For MgS (rock salt), the pressure is to be found at which the lattice parameter a comes to 5.15 Å ± 0.02 Å. Each setting is calculated with PET-MAD-S 1.6 in UPET. We can perform runs at 0, 5, 10 and 15 GPa, but at no other settings.

Starting at 0 GPa, the result is 5.21 Å. The value so far is too high. Since pressure usually shortens the lattice parameters, the next run moves to 5 GPa, which gives 5.11 Å. The target of 5.15 Å lies between the results for 0 GPa and 5 GPa, which are neighbouring settings, but neither result is within the tolerance. The closest is 5 GPa, with 5.11 Å. A straight line between the two results reaches the target at about 3.0 GPa.